At which biaxial strain in the (0001) plane does the mean nearest-neighbour distance of WMoSe2S2 (P-6m2) reach 2.4629 Å? A deviation of 0.0007 Å is allowed. The runs use PBE+D3(BJ) in VASP 6.6.1. The settings at which a calculation may be performed are restricted to -0.75, 0, +0.75 and +1.5 %.

The first run is at 0 %. It gives 2.4676 Å. So far the result was too high. It is known that stretching a crystal usually moves its atoms apart. That pointed to -0.75 % as the next setting. The run gave 2.4630 Å. The value is close enough to the target. No further runs are needed.